The objective was a maximum zone-centre phonon frequency without LO shift of 805.91 cm⁻¹, within 8.00 cm⁻¹, from one of 9 crystals of space group R32. Candidates were calculated one after another in SevenNet with SevenNet-l3i5. Earlier calculations had given the following values of mean nearest-neighbour distance for the candidates.

```
candidate	mean nearest-neighbour distance (Å)
HfTi2PbO6	2.03
TiAl2PbO6	1.93
LaLuAl2O6	1.99
LaTi2BiO6	2.10
SrTiAl2O6	1.91
ScInO3	2.12
ScGaO3	2.01
ScAlO3	1.97
CaHfRu2O6	2.03
```

Earlier results for crystals of space group R32 showed that those with a larger mean nearest-neighbour distance mostly had a lower maximum zone-centre phonon frequency without LO shift. This trend was used to choose the next candidate.

The first candidate was CaHfRu2O6, with a maximum zone-centre phonon frequency without LO shift of 605.21 cm⁻¹.

With the result too low, the search moved to a smaller mean nearest-neighbour distance: SrTiAl2O6 (1.91 Å), which gave 805.30 cm⁻¹.

The result met the target of 805.91 cm⁻¹ within the tolerance, so this was the crystal being sought.